**Screening crystals of three elements for a wanted minimum direct gap**

Which of these 13 crystals of three elements has a minimum direct gap of 2.5 eV, to within 0.2 eV? We work through them one at a time with r2SCAN in GPAW.

For every candidate we already know the mean atomic mass. It is listed below.

| candidate | mean atomic mass (u) |
|---|---|
| SrHF (half-Heusler) | 35.88 |
| Mg5CdO6 (P4/mmm) | 27.49 |
| Cd2SeS (R-3m) | 83.96 |
| Ga4Sb3As (I-42m) | 89.89 |
| Mg2ZnO3 (P-3m1) | 27.00 |
| ScNbO4 (Cmmm) | 33.64 |
| K2PbBr6 (P4/mnc) | 84.98 |
| B3AsP2 (P3m1) | 28.22 |
| NaMgF3 (Pnma) | 20.86 |
| In3SbP2 (I-4m2) | 88.03 |
| CdTiO3 (Pnma) | 41.65 |
| Si3GeO8 (P-4) | 23.74 |
| Si14GeC (P-4m2) | 29.86 |

Earlier results tell us that for crystals of three elements, the minimum direct gap is mostly smaller when the mean atomic mass is higher. That guides the choice here.

We start with In3SbP2, which gives 0.3 eV. That is too low, so next we take a crystal with a lower mean atomic mass: Cd2SeS, whose mean atomic mass is 83.96 u. It gives 0.3 eV. Too low. The next candidate is CdTiO3, with a lower mean atomic mass of 41.65 u, and it gives 2.6 eV. This is close enough to the target of 2.5 eV, and the search ends with this crystal after three runs.